The following question is considered: at which biaxial strain in the (0001) plane is a birefringence of -0.2309 obtained for MgGeN2 (R-3m), within 0.0050? It is answered by calculations with r2SCAN in the unnamed plane-wave code. Prior to these calculations, the structures had been relaxed with PBEsol. The settings open to calculation are restricted to -2, -1, 0, +1 and +2 %.

The starting point is 0 %, for which -0.1962 is found.

This value is too high. Since a single run does not show in which direction to proceed, a second run is made at +1 %. It gives -0.2196.

The last step went in the right direction but not far enough, so the next run is made at +2 %. It gives -0.2445.

No setting meets the tolerance. The settings +1 % and +2 % are neighbours, and their results enclose the target of -0.2309 without either coming close enough. Of the two, +1 % comes closest, giving -0.2196. Interpolating linearly between them, the target would be reached at about +1.5 %.